For GaInP2 (R3m), I need the biaxial strain in the (10-10) plane that brings the minimum optical phonon frequency to 47.5 cm⁻¹, within 0.5 cm⁻¹. The runs use PET-OMat-S+D3(BJ) in UPET 0.3.1. I can only run the calculation at -3.6, -2.4, -1.2 and 0 %.

Starting point 0 %. Result: 53.3 cm⁻¹. I started at one end of the available settings and the value was too high. Every remaining setting lies on one side. With −2.4 % the value is 43.7 cm⁻¹. Drawing a straight line through the last two results, I expect the target at about −1.5 %. At −1.2 %, the nearest setting, the result is 47.7 cm⁻¹. That is within the tolerance, so I stop here.